At what biaxial strain in the (001) plane is the density of HfTiO4 (P2_1) equal to 7.65 g/cm³, within 0.01 g/cm³? We settle this with PBEsol calculations in VASP 6.6.1. Only the settings -1.6, -0.8, 0, +0.8 and +1.6 % can actually be computed here.

The first run, at -1.6 %, gives 7.87 g/cm³. We are too high at the moment. Recall that stretching a crystal usually lowers its density. Following that, we try -0.8 % next, which gives 7.79 g/cm³. Drawing a straight line through the last two results, we expect the target at about +0.60 %. At +0.8 %, the nearest setting we can use, the result is 7.65 g/cm³. This is within the tolerance, and no further runs are needed.